Setting the volume per atom of Zn2SeS (P-4m2) by variation of biaxial strain in the (001) plane

This entry records a search for the biaxial strain in the (001) plane at which Zn2SeS (P-4m2) has a volume per atom of 21.170 Å³, to within 0.020 Å³. All runs use Stillinger-Weber in LAMMPS 22 Jul 2025. No settings other than -2.4, -1.6, -0.8 and 0 % could be computed in this series.

The series began at 0 %, with a result of 21.477 Å³. Since the value so far is too high and stretching a crystal usually gives it more volume, the search continued with -0.8 %. This run gave 21.322 Å³. According to a linear estimate based on the last two runs, the target lies at about -1.58 %. The nearest possible setting is -1.6 %, and it gave 21.167 Å³. The result agrees with the target of 21.170 Å³ within the tolerance, so no further runs are needed. The search took three runs.